The goal is the share of Al replaced by Ga that brings the volume per atom of AlAs (rock salt) to 19.18 Å³, with a tolerance of 0.05 Å³. The runs use PBE in GPAW. We can run calculations only at 0, 25, 50, 75 and 100 %.

We start at 25 % and obtain 18.94 Å³. This is too low, and one run does not show which way to move, so the second run goes to 0 %. It gives 18.71 Å³. The last two runs, joined by a straight line, point to roughly 51 %. At 50 %, the nearest available setting, the result is 19.17 Å³. This lies within the tolerance of the target, so the search ends here.